We want to find the biaxial strain in the (0001) plane at which CdS (wurtzite) has a volume per atom of 25.44 Å³, to within 0.05 Å³, using PBEsol in Quantum ESPRESSO. The calculations can only be carried out at 0, +1.5, +3 and +4.5 %, so the answer has to come from among these settings.

The first run, at 0 %, gives 24.71 Å³. Our current value is too low. Physics points the way here: stretching a crystal usually gives it more volume. Following that, we moved to +1.5 % and obtained 25.08 Å³. Fitting a straight line through the two most recent results gives about +3.0 %, and the nearest setting, +3 %, yields 25.44 Å³. That is close enough to the target of 25.44 Å³, and no further runs are needed.